A step-by-step search among crystals of space group R-3m for a target Debye temperature

We have 11 crystals of space group R-3m. We want one with a Debye temperature of 427.5 K, give or take 20.0 K. Each candidate is calculated separately with PET-OMat-S in UPET 0.3.1.

Before we start, let us look at what is known. Earlier calculations provide the mean nearest-neighbour distance of each candidate. The table lists them.

\begin{tabular}{lr}
\hline
candidate & mean nearest-neighbour distance (Å) \\
\hline
PdPtSi4 & 2.5140 \\
Sc4InN5 & 2.2680 \\
VAlC2 & 2.0932 \\
Li4Cr3NiO8 & 2.0465 \\
InFe6Si & 2.3898 \\
Ag2PSe & 2.6516 \\
Zr2Nb2WC5 & 2.2566 \\
K4CuP2 & 2.8421 \\
CuPdO2 & 1.9662 \\
Al4CoNi & 2.4432 \\
Co4RuSi10 & 2.3190 \\
\hline
\end{tabular}

Earlier results for crystals of space group R-3m show a trend. Those with a larger mean nearest-neighbour distance mostly have a lower Debye temperature. We use this to guide our choice.

First we calculate Ag2PSe. The result is 198.7 K. This result is too low. So we pick a crystal with a smaller mean nearest-neighbour distance. We choose Al4CoNi, whose mean nearest-neighbour distance is 2.4432 Å. It gives 432.2 K. This crystal is the one we wanted. The search ends after two runs.